Which of the crystals of three elements has the wanted maximum zone-centre phonon frequency without LO shift?

Our aim was to find a candidate among 10 crystals of three elements with a maximum zone-centre phonon frequency without LO shift within 20.0 cm⁻¹ of 423.9 cm⁻¹. The calculations were done one crystal at a time in the unnamed code with r2SCAN+rVV10. The table below lists the mean nearest-neighbour distance of each candidate, taken from earlier calculations.

```
candidate  structure  mean nearest-neighbour distance (Å)
Ga2TeSe          R3m                                 2.50
NbReS4         P-6m2                                 2.43
BaZn4Si3      P4/mmm                                 2.63
PbSO          P4/nmm                                 2.49
SiGeS4         P-4m2                                 2.19
Be3HgO4        I-42m                                 1.75
NbSn3S8        P-3m1                                 2.52
MgTiO3           R3c                                 1.89
Al3As2P         P3m1                                 2.41
AlOs2Mo      Heusler                                 2.64
```

Earlier results for crystals of three elements show that those with a larger mean nearest-neighbour distance mostly have a lower maximum zone-centre phonon frequency without LO shift. We used this to guide which candidate to try.

We started with MgTiO3, which gives 800.5 cm⁻¹.

The result is too high. NbSn3S8, with a mean nearest-neighbour distance of 2.52 Å, is a candidate with a larger mean nearest-neighbour distance, and it gives 340.8 cm⁻¹.

A linear estimate based on the last two results gives a mean nearest-neighbour distance of about 2.41 Å. Of the remaining crystals, Al3As2P is closest at 2.41 Å, and its result is 436.8 cm⁻¹.

This crystal fits the target of 423.9 cm⁻¹, and the search ends after three runs.